Using VASP with r2SCAN, we searched for the biaxial strain in the (001) plane that brought the density of HfCoNiSi2 (I-4m2) to 9.13 g/cm³, within a tolerance of 0.01 g/cm³. Only the settings -2.4, -1.6, -0.8 and 0 % were available for the calculations.

At 0 %, the initial run resulted in 8.89 g/cm³. It is known that stretching a crystal usually lowers its density. As the current value was too low, -0.8 % was tried next and yielded 8.97 g/cm³.

A linear estimate based on the last two runs gave about -2.40 %, and the next calculation was made at the nearest setting, -2.4 %. It gave 9.13 g/cm³. This met the target of 9.13 g/cm³ within the tolerance, completing the search after three runs.

The following table records every run described above, in chronological order.

| strain (%) | density (g/cm³) |
|---|---|
| 0 | 8.89 |
| -0.8 | 8.97 |
| -2.4 | 9.13 |